Screening crystals that contain silver for a target band gap

Out of 14 crystals that contain silver, I wanted one whose band gap came to 0.67 eV within 0.10 eV. I ran HSE06 calculations in VASP, one candidate after another. I used structures that had been relaxed beforehand with PBEsol. Here is the mean atomic mass for each candidate, which was known beforehand.

| candidate | structure | mean atomic mass (u) |
|---|---|---|
| AgO | P4_2/mmc | 61.9 |
| Cs2AgSbCl6 | P4/mmm | 70.8 |
| NaAgCl2 | P4/mmm | 50.4 |
| MgAgAs | half-Heusler | 69.0 |
| AgBiTe2 | P4/mmm | 143.0 |
| MgAg2GeS4 | I-4 | 55.1 |
| CsK3Ag4O4 | Imm2 | 62.1 |
| BaAgP | P6_3/mmc | 92.1 |
| ZnAg2SnS4 | I-42m | 66.0 |
| CuAgGeS3 | Cm | 56.7 |
| AgHF2 | R-3m | 36.7 |
| LiAgPbN2 | P-4m2 | 70.0 |
| Ag2SnBr4Cl2 | I4/mmm | 80.6 |
| In3Ag3Te5Se | Cm | 115.4 |

In earlier results for crystals that contain silver, the band gap was mostly smaller when the mean atomic mass was higher, which I used to pick the next candidate.

The search began with AgHF2, for which I got 3.55 eV.

Too high, so I moved to a higher mean atomic mass and tried BaAgP, whose mean atomic mass is 92.1 u. The result was 0.62 eV.

The result was within the tolerance, so the search among the crystals ended here after two runs.